This page records a search among 10 crystals of space group P3m1 for a density of 5.02 g/cm³ (tolerance 0.20 g/cm³). Calculations were done one by one with r2SCAN in the unnamed code. This table gives the mean atomic mass of each candidate, known before the search.

```
candidate	mean atomic mass (u)
Mg3MnZn2O6	29.6
AlIn5As3N3	72.3
GePb2C	124.8
HfSiSnC	84.3
Ti3Al2MoN2	40.2
Ga5In3N8	50.3
TaWSiC	101.2
AlGa3Sb4	90.4
HfZnN2	68.0
Ti2NbMo3N6	46.7
```

I chose the next candidate using a trend from earlier results for crystals of space group P3m1: where the mean atomic mass is higher, the density is mostly higher as well. The search starts at Ga5In3N8, whose density is 6.47 g/cm³. To bring the value down I chose Mg3MnZn2O6, with a lower mean atomic mass (29.6 u). It gives 4.06 g/cm³. Linear estimate: mean atomic mass of about 37.8 u. Nearest candidate left: Ti3Al2MoN2 (40.2 u), result 5.13 g/cm³. This crystal is the match, and the search is finished after three runs.